We have 10 crystals of space group I-4m2 that contain sulfur. We want one with a transverse speed of sound of 2.15 km/s, give or take 0.07 km/s. Each candidate is calculated separately with PBEsol in the unnamed plane-wave code.

Here is a table of the volume per atom for all candidates. The values come from earlier calculations.

| candidate | volume per atom (Å³) |
|---|---|
| CdHg4S5 | 25.2 |
| Cd5Se2S3 | 26.0 |
| ZrHfSi2S8 | 20.6 |
| Mg2Cd3S5 | 23.8 |
| Hg5Se2S3 | 26.7 |
| Mg2Zn3SeS4 | 21.1 |
| ZnHg4S5 | 24.0 |
| Zn5Se2S3 | 20.4 |
| Zn3Cd2SeS4 | 21.9 |
| Al2CuAsS2 | 19.6 |

Here is a useful pattern from earlier results. Among crystals of space group I-4m2 that contain sulfur, the transverse speed of sound is mostly lower when the volume per atom is larger. This guides the search. The first candidate is ZrHfSi2S8. Its transverse speed of sound comes out as 3.35 km/s. The value lies above the target. The next candidate should have a larger volume per atom. CdHg4S5 has 25.2 Å³, and it gives 1.51 km/s. By a straight line through the last two points, the target lies near 23.6 Å³ in volume per atom. Mg2Cd3S5 (23.8 Å³) is nearest and gives 2.16 km/s. So this crystal matches the target of 2.15 km/s. We can stop the search now.